Search for the strain along [010] under uniaxial stress that gives Ta2O5 (Cmmm) a target uniaxial stress

At which strain along [010] under uniaxial stress does the uniaxial stress of Ta2O5 (Cmmm) come to 2.406 GPa, within 0.500 GPa? Calculations with PET-OMAD-S, run in UPET, are used to answer this. No settings other than -2, -1, +1 and +2 % are available for runs.

A first run at -2 % gives -5.151 GPa. The value so far is too low. Since more stretching needs more tensile stress, +1 % was run next. It gave 2.470 GPa. This is close enough to the target. The search was completed in two runs.